**Target surface energy among films with (11-20) faces**

Which of 11 films with (11-20) faces has a surface energy of 0.45 J/m², within 0.10 J/m²? Surface energy is calculated for one candidate at a time with PET-OMat-S in UPET.

Values of the mean nearest-neighbour distance, known from earlier calculations, are:

```
candidate,crystal structure,film,mean nearest-neighbour distance (Å)
NaSbSeS(11-20),R3m,10.2 Å,2.6282
Ga3SbAsP(11-20),P3m1,8.1 Å,2.4558
AlAuTe2(11-20),P3m1,8.8 Å,2.6434
In2BAs3(11-20),P3m1,4.1 Å,2.3256
TaNbCN(11-20),R3m,7.9 Å,2.1302
ZnCdSeS(11-20),P3m1,8.1 Å,2.3985
ScNbC2(11-20),R-3m,6.4 Å,2.1035
ZrHfNi2Sn2(11-20),R3m,4.2 Å,2.4937
BaHfS3(11-20),P3m1,4.4 Å,2.4964
Mg5Se2S3(11-20),R3m,6.2 Å,2.4347
NiPtSi(11-20),P3m1,3.9 Å,2.2997
```

For films with (11-20) faces, earlier results indicate that the surface energy is mostly lower where the mean nearest-neighbour distance is larger. Candidates are selected accordingly.

For NiPtSi(11-20), the first candidate, the calculation gives 1.61 J/m². Above target. A candidate with a larger mean nearest-neighbour distance is taken: BaHfS3(11-20), mean nearest-neighbour distance = 2.4964 Å, giving 0.05 J/m². Fitting a straight line to the last two points gives a mean nearest-neighbour distance of about 2.4460 Å. Ga3SbAsP(11-20), at 2.4558 Å, is the nearest match left. It yields 0.46 J/m². This is the crystal being searched for, and the search ends.